The aim is to find the strain along [001] under uniaxial stress at which the mean nearest-neighbour distance of MoGe2 (Pnma) reaches 2.6056 Å, within 0.0010 Å. Calculations with r2SCAN in VASP 6.6.1 are used to answer this. Calculations are available only at the settings 0, +1, +2 and +3 %.

The search begins at +3 %, where the result is 2.6118 Å.

At this stage the value was too high. It is known that stretching a crystal usually moves its atoms apart. The search therefore turned to +2 %, and the result was 2.6053 Å. The result falls within the tolerance, which ends the search after two runs.